This entry records a search for the pressure at which TaN (rock salt) attains a mean nearest-neighbour distance of 2.1984 Å to within 0.0008 Å, using optB88-vdW in Quantum ESPRESSO. For this question the available runs cover 0, 2.5, 5 and 7.5 GPa only.

At 0 GPa, the starting point, the calculation yields 2.2090 Å.

The value so far is too high, and since pressure usually brings the atoms closer together, the next setting to try is 5 GPa, which gives 2.1984 Å. This meets the target of 2.1984 Å within the tolerance, and the search is complete.